I looked for the biaxial strain in the (0001) plane at which the mean nearest-neighbour distance of GeS (R3m) hits 2.5614 Å (tolerance 0.0020 Å), using AM05 in SIESTA 5.4.2. Runs are only available at -1.5, -0.75, 0, +0.75 and +1.5 %.

First run at 0 %, result 2.5827 Å. The value is too high, and since stretching a crystal usually moves its atoms apart, the next run uses -1.5 %. It gives 2.5601 Å.

This is within the tolerance, and the search is done. Between the runs, exactly 2.5614 Å corresponds to about -1.414 % by interpolation.